We look for the pressure that gives NiHg4 (Im-3m) a minimum optical phonon frequency of 16.3 cm⁻¹, within 0.4 cm⁻¹. Each run is a PET-OMat-S calculation in UPET. Runs were possible at a fixed set of settings only. These were 0, 1.5, 3 and 4.5 GPa.

At 4.5 GPa, the calculation gives 11.8 cm⁻¹. A value that is too low at an end of the range leaves just one direction to go. So the search moves to 3 GPa. This run gives 15.7 cm⁻¹. This is closer, but not there yet. We push on to 1.5 GPa and get 16.6 cm⁻¹. The target is reached at 1.5 GPa, where the result is 16.6 cm⁻¹.

The table below lists every run described above, in the order they were made.

| pressure (GPa) | min. optical phonon at Γ (cm⁻¹) |
|---|---|
| 4.5 | 11.8 |
| 3 | 15.7 |
| 1.5 | 16.6 |